Crystals that contain nitrogen: finding a crystal by its linear thermal expansion coefficient at 300 K

Among 11 crystals that contain nitrogen, find one with a linear thermal expansion coefficient at 300 K of 6.4 ×10⁻⁶/K to within 0.4 ×10⁻⁶/K. Each candidate needs its own LDA calculation in VASP. The table shows the shear modulus for every candidate, taken from earlier calculations.

```json
[
  {"candidate": "AlN", "structure": "wurtzite", "shear modulus (GPa)": 123.8},
  {"candidate": "ScAl3N4", "structure": "Pm-3m", "shear modulus (GPa)": 204.9},
  {"candidate": "BN", "structure": "zinc blende", "shear modulus (GPa)": 402.1},
  {"candidate": "ScAlN2", "structure": "P4/mmm", "shear modulus (GPa)": 187.3},
  {"candidate": "ZnGeN2", "structure": "R-3m", "shear modulus (GPa)": 110.9},
  {"candidate": "B4As3N", "structure": "P-43m", "shear modulus (GPa)": 153.8},
  {"candidate": "Ba2NCl", "structure": "R-3m", "shear modulus (GPa)": 21.5},
  {"candidate": "LiZnN", "structure": "half-Heusler", "shear modulus (GPa)": 101.6},
  {"candidate": "AlN", "structure": "zinc blende", "shear modulus (GPa)": 119.3},
  {"candidate": "TiAlN2", "structure": "P4/mmm", "shear modulus (GPa)": 206.0},
  {"candidate": "AlN", "structure": "rock salt", "shear modulus (GPa)": 239.6}
]
```

We use a rule from earlier results for crystals that contain nitrogen. A higher shear modulus usually comes with a smaller linear thermal expansion coefficient at 300 K. This guides the choice. Our first choice is LiZnN. The calculation gives 12.3 ×10⁻⁶/K. This is above the target. Next comes AlN (rock salt), whose shear modulus is higher: 239.6 GPa. It gives 6.5 ×10⁻⁶/K. This crystal meets the target of 6.4 ×10⁻⁶/K. The search is complete.